The target was a uniaxial stress of 4.027 GPa, within 0.700 GPa, for GaN (wurtzite), to be reached by choosing the strain along [1-100] under uniaxial stress. The calculations were done with PET-OMat-S in UPET 0.3.1. No runs were possible at settings other than -2.4, -1.2, +1.2 and +2.4 %.

The first run, at +2.4 %, gave 6.976 GPa. At this point the result was too high. It is known that more stretching needs more tensile stress, so the search moved to +1.2 %. This gave 3.607 GPa. This met the target within the tolerance. In all, two runs were made.